The question here is at which pressure the lattice parameter a of Y4SiO8 (C2/m) reaches 13.640 Å, within 0.010 Å. I answered it with r2SCAN calculations in VASP 6.6.1. Keep in mind that we can run it at 0, 1.5, 3 and 6 GPa, and at no other setting.

Starting at 0 GPa, the result was 13.713 Å. The value so far is too high. Since pressure usually shortens the lattice parameters, the next setting belongs on the side that corrects this, so I tried 3 GPa, which gives 13.612 Å. A linear estimate from the last two runs gives about 2.2 GPa. The next run was therefore at 1.5 GPa, the nearest available setting, with a result of 13.661 Å. Neither 1.5 GPa nor 3 GPa gives a result within the tolerance, although they are neighbouring settings and 13.640 Å lies between their results. Of the two, 1.5 GPa comes closest, at 13.661 Å. Drawing a straight line between the two results puts the target at about 2.1 GPa.

The runs described so far are listed below in the order they were made.

| pressure (GPa) | a (Å) |
|---|---|
| 0 | 13.713 |
| 3 | 13.612 |
| 1.5 | 13.661 |